To identify, among 11 crystals of three elements, a crystal with a formation energy of -1.644 eV/atom to within 0.080 eV/atom, PBEsol calculations in SIESTA 5.4.2 are carried out for one candidate after another.

From earlier work, the volume per atom is available for each of the candidates, and is collected in the following table.

| candidate | volume per atom (Å³) |
|---|---|
| Ga4SbAs3 (Amm2) | 24.7 |
| InCuO2 (P3m1) | 13.8 |
| Fe2PdPt (C2/m) | 13.4 |
| GaInP2 (Pm) | 23.1 |
| MgPbS2 (P3m1) | 28.3 |
| Lu2Pd2Pb (P4/mbm) | 20.9 |
| WSiO4 (Cmmm) | 9.4 |
| VPtTe4 (P-3m1) | 25.2 |
| SnSiO4 (Pc) | 15.1 |
| PdSnSb2 (R3m) | 30.5 |
| Ta2MoC3 (C2/m) | 10.7 |

The choice is guided by earlier results for crystals of three elements, in which the formation energy is mostly higher where the volume per atom is larger.

1. Starting with PdSnSb2, one obtains a formation energy of 0.055 eV/atom.
2. To lower the result, a candidate with a smaller volume per atom is needed, and SnSiO4 (15.1 Å³) is calculated next, giving -2.014 eV/atom.
3. The value lies below the target, and Lu2Pd2Pb, whose volume per atom of 20.9 Å³ is larger, is tried next. The result is -0.826 eV/atom.

After three runs, the search ends without a match. The rule that guided it, together with the values obtained, points to a volume per atom between 15.1 Å³ and 20.9 Å³ for a target of -1.644 eV/atom, but no candidate left untried lies in that range. Of the crystals computed, SnSiO4 came closest, with -2.014 eV/atom.